We want to find the strain along [1-100] under uniaxial stress at which AuSn (NiAs type) has a Fermi velocity of 11.439 ×10⁵ m/s, to within 0.020 ×10⁵ m/s. The calculations use PBEsol in SIESTA 5.4.2. In this set of calculations, runs are possible at 0, +1, +2 and +3 % and nowhere in between.

At +3 %, the first result is 11.307 ×10⁵ m/s.

We started at the edge of the range and landed too low. From here the search can only go one way, so we try +2 %. This gives 11.448 ×10⁵ m/s.

That meets the target, so we stop after two runs.